The formation energy of ZrHf3O8 (I-42m) was to be brought to -2.104 eV/atom, within 0.080 eV/atom, by choice of the share of Hf replaced by Sn. The runs used MACE-MPA-0 in MACE. Runs were possible only at the following settings: 0, 33.3, 66.7 and 100 %.

A first run at 0 % gave -3.637 eV/atom. After the first run at an extreme setting gave a value that was too low, the search was limited to settings on one side. The result for 33.3 % was -3.132 eV/atom. The last step had gone the right way but not far enough, so the next run was made further on, at 66.7 %. It gave -2.640 eV/atom. The step had helped but fell short, and a run further on at 100 % gave -2.122 eV/atom. That met the target of -2.104 eV/atom within the tolerance, so the search stopped.